In this example, the biaxial strain in the (11-20) plane is sought at which the mean nearest-neighbour distance of Al2GaAs3 (P3m1) reaches 2.4702 Å, within 0.0020 Å. The question is answered by calculations with r2SCAN in VASP 6.6.1. Runs are restricted to a fixed set of settings, namely -2, -1, 0, +1 and +2 %.

The first run is made at 0 %, and a value of 2.4554 Å is obtained.

So far the result is too low. It is known that stretching a crystal usually moves its atoms apart. Accordingly, +2 % is tried next, and 2.4693 Å is obtained.

The difference from the target, 2.4702 Å, is now within the tolerance, so the search can be ended.